Target effective electron mass within crystals that contain strontium

We want a crystal with an effective electron mass of 0.489 mₑ, within 0.020 mₑ, from a list of 12 crystals that contain strontium. Method: PBEsol, program: VASP 6.6.1, one candidate per run. From earlier calculations we already know the minimum direct gap for every candidate. Here they are:

| candidate | minimum direct gap (eV) |
|---|---|
| SrSb2O6 (P-31m) | 3.2 |
| SrCa2S3 (P-3m1) | 2.9 |
| SrLi4Se2Br2 (P4/mmm) | 2.6 |
| BaSrZrSnO6 (P4_2/m) | 4.1 |
| KSr2AsBr2 (P-6m2) | 0.6 |
| Sr3AsN (Pnma) | 0.7 |
| SrAgSCl (P4/nmm) | 1.2 |
| BaSrZrHfO6 (R-3m) | 3.4 |
| Sr2WO5 (C2/m) | 2.8 |
| Sr2Ca2As2O (Cmm2) | 1.2 |
| NaSrAs (half-Heusler) | 1.5 |
| SrP2C (R-3m) | 0.8 |

Earlier results for crystals that contain strontium show that those with a larger minimum direct gap mostly have a larger effective electron mass, which helps pick the next candidate.

We started with SrSb2O6. Its effective electron mass comes out at 0.399 mₑ.

Too low, so we chose BaSrZrSnO6, with a larger minimum direct gap of 4.1 eV. It gives 0.489 mₑ.

So this crystal is the one the search was after. Done after two runs.